# Biaxial strain in the (0001) plane as a control on the strain normal to the plane of ZnBeS2 (P3m1)

I now ask what biaxial strain in the (0001) plane brings the strain normal to the plane of ZnBeS2 (P3m1) to -0.77 %, allowing a tolerance of 0.10 %. To find out, I carried out a series of PBEsol calculations in VASP 6.6.1. Calculations are available only at the following settings: -3, -1.5, +1.5 and +3 %.

The first run, at -1.5 %, gives 0.73 %.

It is known that a crystal that is stretched in a plane usually gets thinner across it. With the current value too high, this points me towards +1.5 %, where the result is -0.71 %. This lies within the tolerance of the target, so I end the search here, after two runs.